Suppose we need a crystal with a longitudinal speed of sound of 4.1 km/s, within 0.1 km/s, from a set of 10 crystals of space group P1. Calculations with PET-OMat-S in UPET 0.3.1 are done for one candidate after another. The candidates and their known mean atomic mass are these:

\begin{tabular}{lr}
\hline
candidate & mean atomic mass (u) \\
\hline
MgZnCd2Se4 & 79 \\
Al6GaBP8 & 31 \\
Al2Ga4As3P3 & 54 \\
CrW4MoN6 & 81 \\
MgZnCd2Te2S2 & 79 \\
GaIn5As2P4 & 76 \\
Al2GaInSb4 & 91 \\
TlAgTeS & 118 \\
In4TeSeS4 & 79 \\
K2Li8NbVO10 & 20 \\
\hline
\end{tabular}

Earlier results help here. Among crystals of space group P1, those whose mean atomic mass is higher mostly have a longitudinal speed of sound that is lower, and this guides the choice.

The search opens with TlAgTeS, whose longitudinal speed of sound is 2.9 km/s. Being below the target, this points to a lower mean atomic mass, so we try Al2GaInSb4 at 91 u. It yields 4.0 km/s. The result agrees with 4.1 km/s within the tolerance, so this is the crystal that was sought.